Our aim is a volume per atom of 28.253 Å³ for CsCu3S2 (P-3m1), within 0.020 Å³. The setting to vary is the strain along [1-100] under uniaxial stress, and each run is a PBE calculation in VASP 6.6.1. Runs can be done at -4.5, -3, -1.5 and 0 %, but not at any setting in between or beyond.

At 0 %, the first result is 28.576 Å³. Physics helps here: stretching a crystal usually gives it more volume. As the current value is too high, we move to -3 %. The result is 28.364 Å³. A straight line through the last two runs reaches the target at about -4.6 %. The nearest available setting is -4.5 %, which gives 28.252 Å³. This lies within the tolerance, and we stop here after three runs.